Goal: find, among 12 crystals of three elements, a crystal whose minimum direct gap is within 0.20 eV of 3.82 eV. The minimum direct gap of each candidate is calculated separately with HSE06@PBE in GPAW 26.7.0. Before the property calculations, each structure was relaxed with PBEsol. Known values of mean atomic mass for all candidates:

```
candidate,mean atomic mass (u)
Cd2TeSe (Cm),107.85
AlGa2Sb3 (Imm2),88.62
AlGa2N3 (R3),34.74
Ag6HgCl8 (Fm-3m),75.43
ZrHf3O8 (Amm2),62.89
NaNbO3 (R3c),32.78
BaLiAs (P-6m2),73.06
MgZn5O6 (P3m1),37.27
Li5SbO5 (C2/m),21.50
LaTa3O9 (C2/m),63.52
RbAlBr4 (P2_1/c),72.01
MgSiO3 (C2/c),20.08
```

Among crystals of three elements, a higher mean atomic mass has mostly gone with a smaller minimum direct gap in earlier results, and the search uses this as a guide.

The first candidate is MgSiO3, with a minimum direct gap of 6.67 eV.

Above target, so the search moves to ZrHf3O8, with a higher mean atomic mass (62.89 u), and obtains 6.51 eV.

Too high. Next is Cd2TeSe, whose mean atomic mass is higher at 107.85 u. Result: 1.12 eV.

The last two results, on a straight line, place the target near a mean atomic mass of 85.33 u. We take AlGa2Sb3, the closest of the rest at 88.62 u, and obtain 1.14 eV.

Since the value is below the target, the next candidate has a lower mean atomic mass: LaTa3O9 at 63.52 u, giving 4.35 eV.

Linear estimate from the last two results: a mean atomic mass of about 67.66 u. Nearest remaining candidate: RbAlBr4 (72.01 u). Result: 3.86 eV.

With this result the crystal in question is found, after six runs.